The target is a volume per atom of 45.323 Å³, within 1.000 Å³. There are 9 crystals of space group R3m to choose from. Each is calculated in turn with PBE in the unnamed plane-wave code. All candidates have a known mean atomic mass. The table gives these values.

| candidate | mean atomic mass (u) |
|---|---|
| SnAs2 | 89.5 |
| Ba2F | 97.9 |
| Si2Ge | 42.9 |
| SrO | 51.8 |
| MgO | 20.2 |
| CdAgBr3 | 92.0 |
| RbTlS | 107.3 |
| CsI | 129.9 |
| CaO | 28.0 |

Among crystals of space group R3m, a higher mean atomic mass mostly goes with a larger volume per atom. This follows from earlier results and guides the search. The search begins with Ba2F. Its volume per atom is 49.451 Å³. This is too high, so the next candidate has a lower mean atomic mass: SnAs2, with 89.5 u. It gives 24.267 Å³. A straight line through the last two results puts the target at a mean atomic mass of about 96.5 u. Of the candidates left, CdAgBr3 comes nearest, with 92.0 u. It gives 44.784 Å³. The value fits the target within the tolerance. The search ends after three runs.